For Cd3Pb3Se4S2 (P4mm) I wanted the biaxial strain in the (110) plane at which the in-plane stress reaches -2.465 GPa, within 0.200 GPa. I searched for it with r2SCAN calculations in VASP. The available settings are -1.6, -0.8, +0.8 and +1.6 %. No runs are possible between or beyond these values.

My first run was at -0.8 %. It gave -1.139 GPa.

The current value is too high. More stretching needs more tensile stress, so I chose -1.6 % as the next setting. It gave -2.426 GPa. Since this lies within the tolerance, no further runs were needed. The search took two runs in total.